The search concerns CoB (Pnma) and asks which biaxial strain in the (001) plane brings its volume per atom to 7.447 Å³, within 0.009 Å³. The answer is obtained from PBEsol calculations in VASP. Calculations are available only at -2.25, -1.5, -0.75 and 0 %.

At 0 %, the starting point, the calculation gives 7.518 Å³. Because stretching a crystal usually gives it more volume, a value that is too high points to -0.75 % as the next setting. This run gives 7.453 Å³. The result meets the target of 7.447 Å³ within the tolerance, so the search stops after two runs.